The goal is to find the share of S replaced by Te at which the lattice parameter c for TlFeNiS2 (I-4m2) comes to 13.495 Å, within 0.100 Å. I ran PBEsol calculations in VASP 6.6.1 at several settings. Only 0, 25, 50, 75 and 100 % are available as settings for the runs, so intermediate values can't be checked directly.

The first setting tried is 100 %, which gives 15.700 Å. Since the first run used an extreme setting and its value was too high, the search can only move one way from there. The next run, with 50 %, gave 13.903 Å.

Right direction, not enough distance. Going further to 0 % gives 12.732 Å. A straight line through the last two runs hits the target at about 33 %. The nearest setting available is 25 %, which gives 13.438 Å. That sits within the tolerance of the target, so no further runs are needed. Total: four runs.